Using PBEsol in VASP 6.6.1, we went through 10 crystals that contain oxygen one candidate at a time, looking for one with a volume per atom of 21.1 Å³, within 0.3 Å³. We start from the mean atomic mass, known in advance for all candidates:

| candidate | mean atomic mass (u) |
|---|---|
| LaBi2ClO4 (P4/mmm) | 82.0 |
| SrNbO3 (cubic perovskite) | 45.7 |
| WO2 (P4_2/mnm) | 71.9 |
| TiO (zinc blende) | 31.9 |
| TeO2 (P4_12_12) | 53.2 |
| Al2O3 (R-3c) | 20.4 |
| CrO2 (P4_2/mnm) | 28.0 |
| HfSiO4 (I-4m2) | 45.1 |
| Sn3O (P6_322) | 93.0 |
| MgO (WC type) | 20.2 |

Earlier work on crystals that contain oxygen shows that their mean atomic mass and volume per atom mostly rise together: a higher mean atomic mass tends to mean a larger volume per atom. This informs our choice.

The first candidate is HfSiO4, with a volume per atom of 11.2 Å³.

This is too low, so we turn to a crystal with a higher mean atomic mass: Sn3O, whose mean atomic mass is 93.0 u. It gives 21.1 Å³.

That result lies within the tolerance, which makes this crystal the one sought. The search took two runs in total.